We want the density of SrCaO2 (R-3m) at 4.319 g/cm³, within 0.020 g/cm³, and need the pressure that gets us there. Method: PBE, program: the unnamed code. The available settings are limited to 0, 2, 4 and 6 GPa, and the answer must be sought among these.

The first run, at 0 GPa, gives 4.203 g/cm³.
4 GPa is the next setting to try, since the current value is too low and pressure raises the density. It comes out at 4.372 g/cm³.
Drawing a straight line through the last two points puts the target near 2.7 GPa. So next is 2 GPa: 4.290 g/cm³.
This search ends without a match. The target, 4.319 g/cm³, lies between the results of the neighbouring settings 2 GPa and 4 GPa, and neither is close enough. 2 GPa comes nearest, giving 4.290 g/cm³. A linear estimate puts 4.319 g/cm³ at roughly 2.7 GPa.

All runs so far, in the order we ran them:

<table>
<tr><th>pressure (GPa)</th><th>density (g/cm³)</th></tr>
<tr><td>0</td><td>4.203</td></tr>
<tr><td>4</td><td>4.372</td></tr>
<tr><td>2</td><td>4.290</td></tr>
</table>